The question is which thickness of a hydrogen-capped film with (11-20) faces brings the band gap of SiGe (P-3m1) to 2.6 eV within 0.1 eV. I calculate this with HSEsol in VASP. The calculations start from structures previously relaxed with PBE. The available settings are 5.9, 7.9, 9.9 and 11.9 Å, and I have no runs between them.

I start at 7.9 Å, which gives 2.0 eV.

Too low so far. Since a single run does not fix the direction, I run at 9.9 Å as well and get 1.7 eV.

The last step went the wrong way, so I go to 5.9 Å instead, which gives 2.6 eV.

This result is within the tolerance, which ends the search after three runs.

The following table gives every run from the steps above, listed in the order I ran them.

```
thickness (Å)  band gap (eV)
7.9                      2.0
9.9                      1.7
5.9                      2.6
```